A crystal with a maximum gap near the Fermi level of 0.296 eV, within 0.010 eV, was sought among 9 point defects in crystals that contain selenium. The maximum gap near the Fermi level was calculated for one candidate after another with rVV10 in the unnamed plane-wave code. Listed below is the distance to the site's neighbours of each candidate, taken from earlier calculations.

```
candidate,crystal structure,defect,mean distance to neighbours (Å)
Bi2Sb2Te3Se3,R3m,11.1% I,3.2566
Bi2Se3,R-3m,"Ca-doped, cell of 35 atoms",2.9862
W3MoTeSe7,Cm,"Ta-doped, cell of 24 atoms",2.6572
Ge8Te3Se3S2,Pm,6.25% Bi,2.9935
Sn2SeS,Pmn2_1,"Br-doped, cell of 32 atoms",3.0796
Al4Se3S,P3m1,"Ge-doped, cell of 32 atoms",2.5734
GeSnSeS,Pm,"Ga-doped, cell of 32 atoms",2.5458
HfSe2,CdI2 type,11.1% In,2.8030
BiSbTeSe2,R3m,"I-doped, cell of 35 atoms",3.3982
```

The candidates were chosen with the help of earlier results for point defects in crystals that contain selenium, in which a larger distance to the site's neighbours mostly goes together with a smaller maximum gap near the Fermi level.

First, Ca-doped Bi2Se3 was calculated, with a result of 0.425 eV. The result exceeded the target, and Bi2Sb2Te3Se3 with 11.1% I, whose distance to the site's neighbours was 3.2566 Å, was chosen for its larger distance to the site's neighbours. It gave 0.319 eV. By a linear estimate through the last two results, the target lies at a distance to the site's neighbours of about 3.3153 Å. Among the remaining candidates, I-doped BiSbTeSe2 is closest, at 3.3982 Å, and gave 0.292 eV. This agrees with the target of 0.296 eV within the tolerance, and the search was concluded with this crystal. In total, three runs were made.